### Crystals of four elements: screening by band gap

This record asks which of 11 crystals of four elements has a band gap of 3.8 eV, to within 0.2 eV. The band gap is calculated for one candidate at a time with r2SCAN in the unnamed code. The candidates and their formation energies, as obtained in earlier calculations, are as follows:

```json
[
  {"candidate": "Al5Ga3Sb4As4", "structure": "Cm", "formation energy (eV/atom)": -0.1983},
  {"candidate": "BaCaZr2O6", "structure": "I-42m", "formation energy (eV/atom)": -3.5475},
  {"candidate": "Al2Ga4P5N", "structure": "C2", "formation energy (eV/atom)": -0.5781},
  {"candidate": "NiCuAgSn", "structure": "Pmmm", "formation energy (eV/atom)": 0.0780},
  {"candidate": "ZrTiSn2O6", "structure": "R3m", "formation energy (eV/atom)": -2.5433},
  {"candidate": "SrHfAl2O6", "structure": "I-42m", "formation energy (eV/atom)": -3.2900},
  {"candidate": "Ga6In2As5N3", "structure": "Pm", "formation energy (eV/atom)": -0.2219},
  {"candidate": "RbKBa5Sr", "structure": "Amm2", "formation energy (eV/atom)": 0.1242},
  {"candidate": "YSc2In2N5", "structure": "C2/m", "formation energy (eV/atom)": -1.2084},
  {"candidate": "Ba4SrZr5O15", "structure": "Cmmm", "formation energy (eV/atom)": -3.5883},
  {"candidate": "BaTiAl2O6", "structure": "P4/mmm", "formation energy (eV/atom)": -2.8054}
]
```

The choice was guided by earlier results for crystals of four elements: where the formation energy is higher, the band gap is mostly smaller.

The first candidate is BaTiAl2O6, with a band gap of 0.6 eV.

With the result too low, the next choice is Ba4SrZr5O15, which has a lower formation energy (-3.5883 eV/atom). The calculation gives 3.8 eV.

This crystal meets the target within the tolerance, and the search finished after two runs.